Calculations with optB88-vdW in CP2K 2026.2 are used to find the biaxial strain in the (001) plane that brings the density of Ge3SnSe2S2 (Pm) to 4.561 g/cm³, within 0.008 g/cm³. Calculations can be done at 0, +0.8, +1.6 and +2.4 % and at no other setting.

The first run, at +0.8 %, gives 4.617 g/cm³. It is known that stretching a crystal usually lowers its density. With the current value too high, the search continues at +2.4 %, which yields 4.513 g/cm³.

By a linear estimate from the last two runs, the target lies at about +1.66 %. The next run is at +1.6 %, the nearest available setting, and gives 4.564 g/cm³. The result lies close enough to 4.561 g/cm³, so the search stops after three runs.